Question: at which strain along [0001] under uniaxial stress does the volume per atom of SiGe2Sn (R3m) reach 24.853 Å³, within 0.020 Å³? Answered with PET-MAD-S 1.6 calculations in UPET. Calculations can be done at -1.6, -0.8, 0, +0.8 and +1.6 % only.

Initial setting 0 % gives 25.002 Å³. Current value: too high. It is known that stretching a crystal usually gives it more volume. This points to −1.6 % as the next setting, and it gives 24.793 Å³.

On a straight line through the last two runs, the target falls at about −1.14 %. The run at −0.8 %, closest to that, gives 24.895 Å³. No setting meets the tolerance. The target of 24.853 Å³ lies between the results for −1.6 % and −0.8 %, two neighbouring settings, but neither is close enough. The closer one is −0.8 %, at 24.895 Å³. A straight line between the two results reaches 24.853 Å³ at about −1.13 %.